Which of 13 crystals that contain oxygen has an elastic constant C12 of 153.36 GPa, to within 4.00 GPa? The elastic constant C12 is obtained candidate by candidate from SevenNet-0+D3(BJ) calculations in SevenNet.

Each candidate's volume per atom has been determined in earlier calculations. The values are as follows.

```json
[
  {"candidate": "NaTi2BiO6 (Fm-3m)", "volume per atom (Å³)": 11.5},
  {"candidate": "Cd4SiSnO8 (F-43m)", "volume per atom (Å³)": 13.1},
  {"candidate": "VCr2AlO6 (R3)", "volume per atom (Å³)": 9.9},
  {"candidate": "La2LuAlO6 (R-3)", "volume per atom (Å³)": 12.7},
  {"candidate": "Sr2NiSeO6 (I4/m)", "volume per atom (Å³)": 11.8},
  {"candidate": "Zr2N2O (I4/mmm)", "volume per atom (Å³)": 18.0},
  {"candidate": "YNbSi2O8 (I-4)", "volume per atom (Å³)": 10.1},
  {"candidate": "Sc4Zr3O12 (R-3)", "volume per atom (Å³)": 12.2},
  {"candidate": "ZnCdSiGeO6 (R3)", "volume per atom (Å³)": 10.4},
  {"candidate": "ScGa2BiO6 (R3)", "volume per atom (Å³)": 11.5},
  {"candidate": "Y4P2O3 (P-6m2)", "volume per atom (Å³)": 18.5},
  {"candidate": "ZrHfSiGeO8 (I-4)", "volume per atom (Å³)": 10.2},
  {"candidate": "Mg2HfGeO6 (R3)", "volume per atom (Å³)": 10.7}
]
```

Among crystals that contain oxygen, a larger volume per atom has in earlier results mostly gone together with a lower elastic constant C12, and the selection follows this relation.

The search begins with Cd4SiSnO8, whose elastic constant C12 comes out as 110.05 GPa.

This is too low, so a crystal with a smaller volume per atom is taken next: VCr2AlO6, whose volume per atom is 9.9 Å³. It gives 175.10 GPa.

A straight line through the last two results places the target at a volume per atom of about 11.0 Å³. Of the remaining candidates, Mg2HfGeO6 comes closest (10.7 Å³) and gives 131.31 GPa.

Following a straight line through the two most recent results leads to a volume per atom near 10.3 Å³. The next candidate is therefore ZnCdSiGeO6, at 10.4 Å³, giving 150.40 GPa.

The result matches the target of 153.36 GPa within the tolerance, so this is the crystal that was looked for.